Selecting a crystal by electron affinity from films with (110) faces that contain tellurium

An electron affinity of 3.5 eV, within 0.1 eV, is the target for a search among 10 films with (110) faces that contain tellurium. The calculations use PBEsol in Quantum ESPRESSO, one candidate after another.

From earlier calculations, the candidates have the following values of band gap:

| candidate | crystal structure | film | band gap (eV) |
|---|---|---|---|
| ZnTe(110) | zinc blende | 17.3 Å | 1.6 |
| HgTe(110) | zinc blende | 13.8 Å | 0.3 |
| Hg2TeSe(110) | – | 9 Å, Te at the surface | 0.4 |
| BeTe(110) | zinc blende | 17.8 Å | 1.4 |
| ZrGeTe4(110) | Cmc2_1 | 3.8 Å | 1.1 |
| HfGeTe4(110) | Cmc2_1 | 7.7 Å | 0.6 |
| CdTe(110) | zinc blende | 9.1 Å | 1.4 |
| Sb4Te3Se3(110) | P-1 | 7.0 Å | 0.7 |
| ZnCd2Te3(110) | Cmc2_1 | 4.4 Å | 2.4 |
| GaAgTe2(110) | I-42d | 8.9 Å | 1.2 |

For films with (110) faces that contain tellurium, earlier results link a larger band gap to a smaller electron affinity in most cases. The choice of the next candidate follows this trend. The first candidate is ZrGeTe4(110), with an electron affinity of 4.0 eV. Too high, so the search moves to a larger band gap. The choice is ZnTe(110), with 1.6 eV, which gives 3.5 eV. The result lies within the tolerance, so this crystal is the one sought. The search took two runs.